Finding a target volume per atom among crystals that contain tellurium

Goal: among 12 crystals that contain tellurium, one with a volume per atom of 34.7 Å³, within 0.4 Å³. I run SCAN in GPAW 26.7.0 on the candidates one after the other.

The table below gives the mean atomic mass of each candidate, which I already had.

| candidate | structure | mean atomic mass (u) |
|---|---|---|
| SnTe | rock salt | 123.2 |
| Mg5Zn3TeSeS6 | Cm | 44.8 |
| GaAuTe2 | R-3m | 130.5 |
| PbTe | NiAs type | 167.4 |
| GaInTe2 | R-3m | 109.9 |
| Li2Al2Te3Se | C2 | 66.2 |
| LiGaTe2 | R-3m | 83.0 |
| In2Te5 | I4/m | 123.9 |
| CdTe | zinc blende | 120.0 |
| YAgTeS | Pmm2 | 89.1 |
| HgTe | zinc blende | 164.1 |
| K3TeF | Pm-3m | 52.8 |

Among crystals that contain tellurium, a higher mean atomic mass has mostly gone with a larger volume per atom in earlier results, so I let that guide the choice. Starting with K3TeF, I get a volume per atom of 28.6 Å³. That is too low, so next is a crystal with a higher mean atomic mass: GaInTe2, at 109.9 u. It gives 27.1 Å³. I expected GaInTe2 to come closer, but it moved away. The mean atomic mass does not tell the whole story. To bring the value up I chose PbTe, whose mean atomic mass of 167.4 u is higher. Its result is 34.7 Å³. Good enough: this crystal meets the target, and it took three runs.